# Matching a wanted minimum direct gap among crystals of space group Cm that contain germanium

This section looks for one among 8 crystals of space group Cm that contain germanium with a minimum direct gap of 0.77 eV, within 0.10 eV. Candidates are calculated one at a time with AM05 in SIESTA.

Below, the formation energy of each candidate is given. All values stem from earlier calculations.

| candidate | formation energy (eV/atom) |
|---|---|
| HfNb2GeO8 | −2.558 |
| Mg2SiGeO6 | −2.394 |
| Si7Ge9 | 0.017 |
| SiGe | 0.015 |
| HfSi2GeO8 | −2.440 |
| Si5Ge7 | 0.016 |
| Zr2HfGeO8 | −2.936 |
| HfGeSn2O8 | −1.933 |

For crystals of space group Cm that contain germanium, a higher formation energy mostly goes with a smaller minimum direct gap. The search uses this as a guide.

The first calculation is for HfNb2GeO8. Its minimum direct gap is 1.50 eV. This lies above the target. A crystal with a higher formation energy is tried next: HfGeSn2O8, at −1.933 eV/atom. The result is 1.92 eV. The result for HfGeSn2O8 goes the wrong way. The formation energy is therefore not the only factor. The search continues. Because the last result is too high, the search moves to a crystal with a higher formation energy, namely SiGe (0.015 eV/atom). The result is 0.77 eV. The value is close enough to 0.77 eV. This crystal is therefore the answer.